Among 12 films that contain gallium, we look for an ionisation energy of 6.966 eV, give or take 0.080 eV. The candidates are calculated one after another using PBE0@PBE in GPAW 26.7.0. Structural relaxation was done in a separate step with PBEsol, ahead of these calculations.

The table below lists the band gap for every candidate, taken from earlier calculations.

| candidate | crystal structure | film | band gap (eV) |
|---|---|---|---|
| CsGaSe3(010) | P2_1/c | 19.2 Å | 3.5 |
| GaInP2(110) | Pmn2_1 | 7.1 Å | 2.2 |
| Al2GaP2N(100) | Imm2 | 7.2 Å | 2.2 |
| GaN(110) | zinc blende | 4.8 Å | 3.1 |
| Al2GaP3(11-20) | P3m1 | 7.7 Å | 2.6 |
| AlGaSbP(11-20) | R3m | 8.2 Å | 2.1 |
| Ba3GaN3(0001) | P6_3/m | 5.7 Å | 2.4 |
| GaP(10-10) | – | 10 Å, P at the surface | 2.8 |
| GaAl3N4(11-20) | P3m1 | 7.8 Å | 4.4 |
| GaPN2O(010) | Cm | 13.2 Å | 5.2 |
| AlGa2AsP2(010) | Cm | 7.8 Å | 2.6 |
| Ga5SbAs2P2(010) | Cm | 8.0 Å | 2.3 |

We let earlier results for films that contain gallium guide the choice. In those, the ones with a larger band gap mostly have a higher ionisation energy.

The search begins with GaN(110), which gives 6.829 eV.

With the result below the target, the next choice is CsGaSe3(010), which has a larger band gap of 3.5 eV. Its result is 5.327 eV.

This time the rule of thumb fails: CsGaSe3(010) takes us further from the target, which shows that the band gap alone does not decide the outcome. We continue. Since the result is below the target, we pick a crystal with a larger band gap, namely GaPN2O(010) (5.2 eV). It gives 8.587 eV.

From a straight line through the last two points, the target should sit at a band gap of about 4.4 eV. GaAl3N4(11-20), at 4.4 eV, is the closest one left and gives 6.931 eV.

That matches the target of 6.966 eV, so this is the crystal we were looking for, found after four runs.